For 11 films that contain zinc, the band gap is calculated successively with HSE06 in VASP 6.6.1 until one is found with a value of 3.5 eV, within 0.1 eV. Previous calculations have established the mean nearest-neighbour distance of each candidate, and these values are summarized in the table.

```
candidate          crystal structure    film  mean nearest-neighbour distance (Å)
ZnHgS2(11-20)                    R3m   4.0 Å                               2.3199
CdZnS2(110)                    I-42d   4.0 Å                               2.3137
ZnAlSbTe(11-20)                  R3m   4.3 Å                               2.6031
KZnP(11-20)                 P6_3/mmc   6.1 Å                               2.5678
SrZn2P2(11-20)                 P-3m1   4.0 Å                               2.4810
SrZnAsF(100)                  P4/nmm   4.1 Å                               2.4163
ZnInAgTe3(010)                    Cm   6.7 Å                               2.6710
ZnAlAsSe(11-20)                  R3m   8.0 Å                               2.4101
Ta2ZnO6(100)                P4_2/mnm   7.1 Å                               1.8923
MgZn3Cd2S6(10-10)               P31m  17.6 Å                               2.3690
MgZnSe2(110)                   I-42d   4.1 Å                               2.4109
```

In films that contain zinc, a larger mean nearest-neighbour distance has usually been associated with a smaller band gap. This observation, limited to films that contain zinc, guides the order in which candidates are examined.

The first candidate is ZnAlSbTe(11-20), and its band gap comes out at 2.5 eV. As the result is too low, ZnAlAsSe(11-20) is chosen next, its mean nearest-neighbour distance of 2.4101 Å being smaller. It produces 2.7 eV. This result is too low, so a crystal with a smaller mean nearest-neighbour distance is taken next: CdZnS2(110), whose mean nearest-neighbour distance is 2.3137 Å. It gives 3.5 eV. With this value the search is complete, as this crystal meets the requirement.